For ZnSiN2 (P3m1), we search for the biaxial strain in the (0001) plane that gives a volume per atom of 11.01 Å³ within 0.03 Å³. The calculations use PBE+D3 in GPAW 26.7.0. Only the settings 0, +1.2, +2.4 and +3.6 % are open to calculation.

The search begins at 0 %, where the result is 10.62 Å³.

The current result is too low. It is known that stretching a crystal usually gives it more volume. The search accordingly steps to +1.2 %, where the value becomes 10.83 Å³.

A straight line through the last two runs reaches the target at about +2.2 %. The nearest available setting is +2.4 %, and it gives 11.03 Å³.

This is close enough to the target of 11.01 Å³, which ends the search after three runs.